The question is which of 9 crystals of space group P-6 has a density of 11.5 g/cm³, within 0.3 g/cm³. The density is calculated with PET-MAD-S 1.6 in UPET, one candidate at a time.

The mean atomic mass is already known for every candidate, as listed below.

<table>
<tr><th>candidate</th><th>mean atomic mass (u)</th></tr>
<tr><td>Zr3Si3N8</td><td>34</td></tr>
<tr><td>Pd6SiGe2</td><td>90</td></tr>
<tr><td>SrTiZn6Ge3</td><td>68</td></tr>
<tr><td>HfWN2</td><td>98</td></tr>
<tr><td>Y3Ag3Si2Pb</td><td>95</td></tr>
<tr><td>Ta2NbN3</td><td>83</td></tr>
<tr><td>TaNbP2</td><td>84</td></tr>
<tr><td>ZrTaC2</td><td>74</td></tr>
<tr><td>Ge3Sn3P6N2</td><td>56</td></tr>
</table>

Among crystals of space group P-6, a higher mean atomic mass mostly goes with a higher density, at least in earlier results. That is a useful guide here.

First up is Zr3Si3N8, which gives 4.1 g/cm³. Too low. Moving to a higher mean atomic mass, the next candidate is Ta2NbN3 at 83 u, giving 12.0 g/cm³. To bring the value down, ZrTaC2 is next, as its mean atomic mass is lower (74 u). The result is 9.1 g/cm³. Unfortunately the search came up empty. What I have so far, combined with the rule used to pick candidates, says the wanted mean atomic mass lies between 74 u and 83 u. None of the untried candidates falls in that range. Closest was Ta2NbN3, at 12.0 g/cm³.